Finding the pressure that gives AlB3N4 (Pmm2) the minimum direct gap we want

Here is how I looked for the pressure that brings the minimum direct gap of AlB3N4 (Pmm2) to 2.54 eV, within 0.01 eV. All runs used LDA in GPAW 26.7.0. All structures had been relaxed beforehand with PBE+D3(BJ). Keep in mind that the calculations can only be done at 0, 1, 2, 3 and 4 GPa.

The run at 0 GPa came first, with 2.71 eV. After the first result came back too high at an end of the range, the search could only go one way. 1 GPa was next in line and returned 2.65 eV. A straight line through the last two runs reaches the target at about 2.8 GPa. The nearest setting available is 3 GPa, which gave 2.54 eV. This lands close enough to the target of 2.54 eV, and the search ended after three runs.